Sought: the biaxial strain in the (001) plane at which the density of NiSi (Pmmn) reaches 6.262 g/cm³, within 0.020 g/cm³. This is answered by calculations with PET-OMAD-S in UPET 0.3.1. Only the settings 0, +1.2, +2.4 and +3.6 % can be used for runs.

The first run is made at 0 %. Result: 6.371 g/cm³. So far the result is too high. It is known that stretching a crystal usually lowers its density. The next setting was therefore +2.4 %, which gave 6.160 g/cm³.

A straight line through the two latest results meets the target at about +1.2 %. The setting +1.2 % is taken as nearest and gives 6.267 g/cm³. The target is reached within the tolerance, and the search is stopped.